This search goes through 10 crystals of three elements, calculating one maximum zone-centre phonon frequency without LO shift at a time with PET-MAD-S 1.6 in UPET 0.3.1, until one comes within 20.0 cm⁻¹ of 185.9 cm⁻¹. We start from the mean nearest-neighbour distance of each candidate, which earlier calculations have already provided:

| candidate | mean nearest-neighbour distance (Å) |
|---|---|
| Cu6TeSe5 (P3m1) | 2.40 |
| Tl2BrCl (P4mm) | 3.38 |
| InAgSn (R3m) | 2.98 |
| Si3Sn4Pb9 (P3m1) | 2.78 |
| WMoSi4 (C2/m) | 2.58 |
| La5SbN4 (C2/m) | 2.56 |
| LaPt2Sn (P4/mmm) | 3.04 |
| RbNa3F4 (Cmmm) | 2.38 |
| Cu2HN (R3m) | 1.51 |
| Zr3CN2 (P-3m1) | 2.30 |

Among crystals of three elements, earlier results suggest that the maximum zone-centre phonon frequency without LO shift is mostly lower when the mean nearest-neighbour distance is larger. The search makes use of this trend.

For Zr3CN2, the first candidate, the calculated maximum zone-centre phonon frequency without LO shift is 536.5 cm⁻¹. That is too high. Moving to a larger mean nearest-neighbour distance, we take La5SbN4, whose mean nearest-neighbour distance is 2.56 Å. Its result is 463.9 cm⁻¹. Too high. The next choice is Si3Sn4Pb9, with a larger mean nearest-neighbour distance of 2.78 Å, and it yields 406.6 cm⁻¹. Since the result is above the target, we look for a larger mean nearest-neighbour distance. InAgSn, at 2.98 Å, gives 113.6 cm⁻¹. The search ends without finding the crystal. As the rule guiding the search and the results so far suggest, its mean nearest-neighbour distance should be between 2.78 Å and 2.98 Å. No candidate that has not yet been tried lies in this interval. Of the crystals computed, InAgSn gave the closest value, 113.6 cm⁻¹.